Target: a density of 7.887 g/cm³ for CoNi2PtSi4 (Pm), within 0.009 g/cm³. Setting varied: biaxial strain in the (001) plane. Method: SevenNet-0 in SevenNet. Values are available at -1.2, 0, +1.2 and +2.4 %. Other settings have no entries.

Run 1 is at 0 %. The result is 7.820 g/cm³. The current value is too low. The next setting is -1.2 %, because stretching a crystal usually lowers its density. The result is 7.884 g/cm³. Result: -1.2 %, with 7.884 g/cm³. This meets the target. The search used two runs.